## Minimum direct gap of crystals that contain sodium: selection of a candidate

Among 12 crystals that contain sodium, one with a minimum direct gap of 1.8 eV within 0.2 eV is sought. Each candidate is calculated separately using PBE+D3(BJ) in VASP. The following table gives the volume per atom of every candidate. These values come from earlier calculations.

```
candidate,volume per atom (Å³)
Na2HgO2 (I4/mmm),15.39
NaHS (Pbcm),16.10
NaMgF3 (cubic perovskite),11.95
NaCuO (I4/mmm),14.86
Rb2Na2Br2O (I4/mmm),31.43
NaYI2F2 (R3m),25.52
Cs2NaGaF6 (Fm-3m),16.75
Na2Bi2SO3 (Imm2),19.66
Cs2Na2Br2O (I4/mmm),36.10
NaCdP (P6_3mc),24.28
NaAuICl (Pmm2),26.54
K2Na2Br2O (I4/mmm),27.62
```

Earlier results for crystals that contain sodium show that those with a larger volume per atom mostly have a smaller minimum direct gap. This was used to guide the choice.

The first calculation is for Cs2NaGaF6 and gives 6.0 eV.

The result is too high, so a crystal with a larger volume per atom is chosen next: Rb2Na2Br2O, with 31.43 Å³. It gives 1.0 eV.

From the last two results, a linear estimate gives roughly 29.08 Å³ for the volume per atom. The candidate left that comes nearest is K2Na2Br2O (27.62 Å³). It gives 1.2 eV.

Because the result is too low, NaYI2F2 is calculated next, as its volume per atom of 25.52 Å³ is smaller. It gives 0.7 eV.

The value for NaYI2F2 is further from the target than expected from its volume per atom, which shows that volume per atom is not all that counts. Since the value is too low, the next candidate should have a smaller volume per atom. Na2Bi2SO3 (19.66 Å³) is chosen and gives 1.6 eV.

The result matches the target of 1.8 eV, so this is the crystal sought. The search took five runs.